Search over biaxial strain in the (001) plane for Si3Ge (C2): the minimum optical phonon frequency should come to 86.9 cm⁻¹ within 0.5 cm⁻¹. Calculations: MACE-MPA-0, MACE. Only the settings -4.5, -3, -1.5 and 0 % are open for runs.

Run 1 at -3 % yields 82.2 cm⁻¹. The value is below the target, and the direction is not yet known. Second run at 0 % gives 87.2 cm⁻¹. This meets the target within the tolerance, and no further runs are needed.